Calculations with PBEsol in VASP, one candidate at a time, are to find which of 12 films with (11-20) faces has a surface energy of 1.641 J/m² within 0.100 J/m².

Earlier calculations give the mean nearest-neighbour distance of each candidate, as listed in the table below.

```
candidate          crystal structure    film  mean nearest-neighbour distance (Å)
NaSbTeSe(11-20)                  R3m  10.6 Å                               2.7991
InAgSn(11-20)                   P3m1   6.9 Å                               2.7854
AlGaSbAs(11-20)                  R3m   4.2 Å                               2.4606
SiC(11-20)                 NiAs type   7.1 Å                               1.9196
Al3NiCu(11-20)                  P3m1   4.1 Å                               2.4204
Fe2Ni2AsP(11-20)                R-3m   5.6 Å                               2.2051
TaP(11-20)                   WC type   9.9 Å                               2.4821
Al2AsP(11-20)                    R3m   3.9 Å                               2.3291
Lu(11-20)                        hcp  10.4 Å                               3.2736
Hg5Se4S(11-20)                   R3m   6.5 Å                               2.5757
Be4CdSe2S3(11-20)                R3m   5.4 Å                               2.1101
ZrWC(11-20)                     P3m1   6.2 Å                               2.0916
```

In films with (11-20) faces, as earlier results show, the surface energy mostly falls as the mean nearest-neighbour distance rises, being lower where the mean nearest-neighbour distance is larger, and the choice follows this.

1. The calculation for AlGaSbAs(11-20), taken first, yields 0.534 J/m².
2. This result is too low, so a crystal with a smaller mean nearest-neighbour distance is taken next: ZrWC(11-20), with a mean nearest-neighbour distance of 2.0916 Å. It gives 2.933 J/m².
3. A linear estimate from the last two results places the target near a mean nearest-neighbour distance of 2.2903 Å. The closest remaining candidate is Al2AsP(11-20) (2.3291 Å), which gives 0.724 J/m².
4. A straight line through the last two results puts the target at a mean nearest-neighbour distance of about 2.2305 Å. Of the crystals left, Fe2Ni2AsP(11-20) comes nearest, at 2.2051 Å, and gives 1.621 J/m².

This crystal is therefore the one sought, found after four runs.